# Formation energy of crystals of four elements: screening for a target value

Target: formation energy of -3.23 eV/atom, within 0.08 eV/atom, among 12 crystals of four elements. Method PBE, program VASP 6.6.1, one candidate per run. Known mean atomic masses of the candidates:

\begin{tabular}{lrr}
\hline
candidate & structure & mean atomic mass (u) \\
\hline
BaSm2FeS5 & I4/mcm & 72.7 \\
Nd2Mn3Si2Ge3 & Ibam & 72.7 \\
Y3Fe6NiB2 & P6\_3/mmc & 56.8 \\
HfTiTa2Si8 & Pm & 67.7 \\
KAs4IO6 & P6/mmm & 46.8 \\
KNaTiF6 & F-43m & 24.9 \\
LaIn2BO6 & R32 & 47.5 \\
HfNb3C2N2 & P-6m2 & 63.7 \\
Li2WGeO6 & R-3 & 36.6 \\
LaYFe2O6 & P4/mmm & 43.5 \\
Al2Ni2Rh3P & Pbam & 63.9 \\
Sc2ZrS2N2 & P-6m2 & 39.0 \\
\hline
\end{tabular}

For crystals of four elements, a higher mean atomic mass has mostly been found together with a higher formation energy in earlier results. The next candidate was selected on this basis.

The first candidate is HfTiTa2Si8. Its formation energy comes out as -0.41 eV/atom. The value exceeds the target. A lower mean atomic mass is chosen, that of Li2WGeO6 (36.6 u), giving -2.01 eV/atom. To bring the value down, KNaTiF6 is calculated (mean atomic mass 24.9 u, lower): -3.24 eV/atom. The crystal sought is therefore this one. No further candidates were examined.